Finding a crystal with a given formation energy among crystals that contain vanadium

The aim was to find, among 16 crystals that contain vanadium, one whose formation energy is −0.174 eV/atom to within 0.040 eV/atom, calculating candidates one after another with MACE-MPA-0 in MACE 0.3.16.

From earlier calculations, the candidates have the following values of volume per atom.

```
candidate  structure  volume per atom (Å³)
VCrNi8          P4/m                  11.1
Nb3V3S8           Pm                  18.3
TiVCN            R3m                   9.3
VCd2Rh       Heusler                  17.5
Ti2V3MoN6       P3m1                   9.3
HfNb4VN6        P3m1                  10.8
Ta3Nb4VN8         Cm                  10.7
V3Sb           Pm-3n                  15.1
VGa2          P6_422                  15.0
ZrTaVSi6          P2                  14.5
TaVS5           I4mm                  32.5
VMnAlB2         C2/m                   9.6
V5CN4           R-3m                   8.6
ScVSi2Ge2       Amm2                  15.7
V3Cr5         P4/mmm                  12.3
V2Si        P6_3/mmc                  13.0
```

For crystals that contain vanadium, earlier results show a higher formation energy mostly where the volume per atom is larger, so this trend guides the search.

1. A first calculation for V2Si yields a formation energy of −0.391 eV/atom.
2. Too low, so a larger volume per atom was needed next. V3Sb, with a volume per atom of 15.1 Å³, yields −0.165 eV/atom.

The target, −0.174 eV/atom, is thus matched within the tolerance, and the search ends with this crystal after two runs.